We want to find the thickness of a film with (001) faces at which SnO2 (Fd-3m) has a minimum direct gap of 1.599 eV, within 0.005 eV. The runs are done with r2SCAN, using VASP 6.6.1. It is worth stating the constraint explicitly: the only settings available for runs are 4.5, 6.7, 9 and 11.2 Å.

Starting at 4.5 Å, we find 1.767 eV. With the first run at one end of the range and its value too high, there is only one direction left to search. 6.7 Å comes next and yields 1.638 eV. We are closer, though not yet there. Continuing to 9 Å, we find 1.609 eV. Since the change went the right way but not far enough, the next run is at 11.2 Å. It gives 1.596 eV. The result is close enough to the target of 1.599 eV, and no further runs are needed.